Screening films with (0001) faces that contain tin for a target surface energy

This section searches 12 films with (0001) faces that contain tin for a surface energy of 0.393 J/m², with a tolerance of 0.030 J/m². The surface energy is calculated for each candidate in turn, with PET-OMAD-S in UPET.

Earlier calculations provide the mean nearest-neighbour distance for all candidates, shown in the table.

| candidate | crystal structure | film | mean nearest-neighbour distance (Å) |
|---|---|---|---|
| WSn2(0001) | P6_222 | 7.5 Å | 2.8139 |
| ScSn3(0001) | P6_3/mmc | 11.3 Å | 3.0874 |
| HfSn2(0001) | P6_222 | 10.3 Å | 2.9359 |
| Al2Sn(0001) | P6_222 | 13.0 Å | 2.8754 |
| HgSn3(0001) | P6_3/mmc | 5.5 Å | 3.1916 |
| Sn3N4(0001) | P6_3/m | 6.9 Å | 2.0550 |
| Pt2Sn3(0001) | P6_3/mmc | 6.5 Å | 2.6995 |
| Mg3Sn(0001) | P6_3/mmc | 7.8 Å | 3.1065 |
| ZnSnO3(0001) | R-3 | 4.7 Å | 1.9282 |
| BaSn3(0001) | P6_3/mmc | 8.1 Å | 3.1184 |
| SnO2(0001) | P3_121 | 8.3 Å | 1.9543 |
| InAuSn(0001) | R-3m | 15.3 Å | 2.8429 |

For films with (0001) faces that contain tin, earlier results suggest that the surface energy is mostly lower where the mean nearest-neighbour distance is larger. The choice of candidates follows this trend.

Starting with HfSn2(0001), the surface energy comes out at 1.232 J/m².

The result is above the target. The next candidate, HgSn3(0001), has a larger mean nearest-neighbour distance of 3.1916 Å and gives 0.314 J/m².

By a linear estimate from the last two results, the target lies near a mean nearest-neighbour distance of 3.1696 Å. The closest remaining candidate is BaSn3(0001) (3.1184 Å), which gives 0.400 J/m².

That matches the target of 0.393 J/m², and the search stops with this crystal.